We want the pressure at which CuH4Cl2O2 (Pmna) has a lattice parameter a of 7.84 Å, to within 0.01 Å. To find it we run rev-vdW-DF2 in VASP at several settings. Calculations can be done at 0, 2.5, 5 and 7.5 GPa, and at no other setting.

At 0 GPa the result is 7.96 Å.

Our last value was too high, and since pressure usually shortens the lattice parameters, we know where to look next. The run at 2.5 GPa gives 7.84 Å. That meets the target of 7.84 Å within the tolerance, so no further runs are needed.